We seek the biaxial strain in the (110) plane at which Hf2SiSnO8 (I-4m2) has a mean nearest-neighbour distance of 1.820 Å, within 0.001 Å. The answer comes from r2SCAN calculations in VASP 6.6.1. The available settings are -4.5, -3, -1.5 and 0 %. No others can be used.

First, a run at -1.5 %. It gives 1.827 Å. The current result is too high. Because stretching a crystal usually moves its atoms apart, the search turned to -4.5 %, which gave 1.811 Å.

The last two runs suggest, on a straight line, about -2.8 %. So the next run is at -3 %, the nearest setting. It gives 1.819 Å. This meets the target of 1.820 Å within the tolerance. The search ends after three runs.